**Finding the thickness of a film with (0001) faces that gives Sc (hcp) a target density of states near the Fermi level**

This workflow looks for the thickness of a film with (0001) faces that brings the density of states near the Fermi level of Sc (hcp) to 2.255 states/eV per atom, with a tolerance of 0.030 states/eV per atom. The calculations use PBEsol in Quantum ESPRESSO. Only the settings 5.1, 10.2, 15.3 and 20.3 Å can be computed.

The search starts at 15.3 Å, where the result is 2.400 states/eV per atom. The value is too high. Since one run alone does not tell which direction lowers it, a second run follows at 5.1 Å, giving 2.945 states/eV per atom. Since the value moved further from the target, the direction is reversed and the next run is at 20.3 Å. The result is 2.272 states/eV per atom. That is close enough to the target of 2.255 states/eV per atom, and the search stops after three runs.

Each run mentioned above is summarised in the table that follows, in the order it was made.

```
thickness (Å)  DOS within 0.2 eV of the Fermi level (states/eV per atom)
15.3                                                               2.400
5.1                                                                2.945
20.3                                                               2.272
```